Crystals of 5 elements: selecting by longitudinal speed of sound

Question: which of 10 crystals of 5 elements has a longitudinal speed of sound of 5.1 km/s, within 0.1 km/s? The longitudinal speed of sound is calculated with MACE-MPA-0+D3(BJ) in MACE, one candidate at a time. From earlier calculations, the volume per atom is known for every candidate. It is listed below.

```
candidate      structure  volume per atom (Å³)
HfSiGeSnO8            Pm                 10.53
KLaHfSnO6         P4/mmm                 13.68
Y2AlGaIn2N6           Pm                 11.94
Zn3In3AsP2Te3         Cm                 27.47
ZnAg2SiSO3            Pc                 14.49
Sc8Al2GaInN12        P-1                 10.69
BaSrTiSnO6           I-4                 13.10
Al3In3SbAs2P3         Cm                 25.06
LaScAlBiO6            R3                 12.23
Al3Ga3SbAs3P2       P31m                 22.77
```

In crystals of 5 elements, the longitudinal speed of sound is mostly lower where the volume per atom is larger. Earlier results show this, and we use it to choose.

For Al3Ga3SbAs3P2, the first candidate, the calculation gives 5.5 km/s. The result is above the target. So the next pick is Al3In3SbAs2P3, with a larger volume per atom of 25.06 Å³. It gives 5.1 km/s. That is close enough to 5.1 km/s. This crystal is the answer.